Target: an ionisation energy of 5.05 eV, within 0.07 eV. Candidates: 8 films with (10-10) faces. Method: RPBE in SIESTA 5.4.2, one crystal per run. Before these calculations, all structures had been relaxed with PBE.

From earlier calculations, the band gap of each candidate is already known:

| candidate | crystal structure | film | band gap (eV) |
|---|---|---|---|
| InN(10-10) | wurtzite | 9.3 Å | 0.5 |
| Ca2PbF6(10-10) | P-3m1 | 7.0 Å | 4.8 |
| MgCdSe2(10-10) | P6_3mc | 11.2 Å | 1.4 |
| GaAs(10-10) | wurtzite | 10.6 Å | 1.1 |
| BN(10-10) | wurtzite | 13.3 Å | 3.9 |
| TlBiTe2(10-10) | R-3m | 6.6 Å | 0.1 |
| BP(10-10) | wurtzite | 8.3 Å | 0.8 |
| Mg3Cd3Te2SeS3(10-10) | P31m | 13.0 Å | 2.0 |

In earlier results for films with (10-10) faces, candidates with a larger band gap mostly showed a higher ionisation energy. That trend guides the selection here. We start with MgCdSe2(10-10). It gives 5.66 eV. To bring the value down toward the target, we try a smaller band gap. TlBiTe2(10-10), at 0.1 eV, gives 4.19 eV. The last two results, joined by a straight line, indicate a band gap of about 0.9 eV. The next candidate is therefore BP(10-10), whose band gap of 0.8 eV is closest, and the calculation gives 5.08 eV. That result is within the tolerance, so this crystal is the one sought.